Target: a minimum direct gap of 5.469 eV, within 0.100 eV, among 15 crystals that contain sulfur. Each candidate is calculated separately with optB88-vdW in SIESTA.

The mean atomic mass of each candidate is already known:

```
candidate    structure  mean atomic mass (u)
GaIn3Te2S2        P3m1                  91.7
Zn2Cd3HgS6        P3m1                  71.7
Zr4Se3S5            Pm                  63.5
Ge2SeS          Pmn2_1                  64.1
LiLu4AlS8        F-43m                  70.7
HfSO             P2_13                  75.5
Zn4CdSe2S3         R3m                  62.8
Mg2Zn2SeS3        Amm2                  44.3
CdZnS2             R3m                  60.5
Mg5Se2S3           R3m                  37.6
Mg2InCuS4        I-42m                  44.4
Na2HgSnSe3S         Cm                  79.3
K3NaS2O8         P-3m1                  23.7
ZnSnS2           P-6m2                  62.1
PtSnS4            C2/m                  73.7
```

In earlier results for crystals that contain sulfur, mean atomic mass and minimum direct gap mostly move in opposite directions, with a higher mean atomic mass corresponding to a smaller minimum direct gap. Candidates are chosen accordingly. Starting with Zr4Se3S5 gives 0.399 eV. Below target, so the next choice is K3NaS2O8, with a lower mean atomic mass of 23.7 u. It yields 5.476 eV. This meets the target within the tolerance, and the search among the crystals ends here.